We calculate the pressure of InAs (zinc blende) with PBE in the unnamed plane-wave code at several values of the biaxial strain in the plane normal to [001] until it equals -0.8 GPa within 0.2 GPa. Runs are possible only at -4.91, -0.84, +0.56 and +1.67 %.

A first run at -0.84 % yields 0.4 GPa. So far the value is too high, and stretching a crystal lowers the pressure in it. This points to +0.56 %, giving -0.2 GPa. A linear estimate puts the target at about +2.0 %, so +1.67 % is next and gives -0.7 GPa. This lies within the tolerance. Done after three runs.